We seek the biaxial strain in the (001) plane for which the maximum atomic spin moment of NiO (rock salt) equals 1.336 μB within 0.005 μB. The calculations are done with PBEsol using FLEUR MaX-R8.1. Structural relaxation was done separately, using r2SCAN. Runs were possible only at the settings -0.8, 0, +0.8 and +1.6 %.

At 0 %, the calculation yields 1.276 μB. This is too low. One run does not show which direction to go, so a second run is made at -0.8 %. It gives 1.241 μB. A linear estimate from the last two points puts the target near +1.37 %. We run at +1.6 %, the closest setting available. The result is 1.333 μB. This is close enough to the target value of 1.336 μB. The search therefore ends.

The runs described above are summarised here in the order in which they were performed.

```
strain (%)	max. spin moment of an atom (μB)
0	1.276
-0.8	1.241
1.6	1.333
```